**Search over strain along [0001] under uniaxial stress for a target uniaxial stress of WC (WC type)**

To find the strain along [0001] under uniaxial stress giving WC (WC type) a uniaxial stress of 10.119 GPa (tolerance 2.000 GPa), a series of PBE calculations was run in CP2K. Only the settings -2.4, -1.2, +1.2 and +2.4 % can be run.

The search starts at -1.2 %, with a result of -11.399 GPa. The last value is too low. Because more stretching needs more tensile stress, the search moves to +2.4 %. The result there is 20.551 GPa. A straight line through the last two runs reaches the target at about +1.2 %. The nearest available setting is +1.2 %, which gives 10.600 GPa. This meets the target of 10.119 GPa within the tolerance, and the search stops here.